Target in-plane stress of HfS2 (CdI2 type): scan over biaxial strain in the (0001) plane

Calculations with PBE+D3(BJ) in GPAW were run for HfS2 (CdI2 type) to find the biaxial strain in the (0001) plane giving an in-plane stress of -1.80 GPa, within 0.30 GPa. Runs could be carried out only at -2, -1, +1 and +2 %.

We started at -2 %, which gave -3.66 GPa. So far the value had been too low. It is established that more stretching needs more tensile stress, so -1 % was chosen for the next run, and it gave -1.76 GPa. This was close enough to the target, and we stopped the search at that point.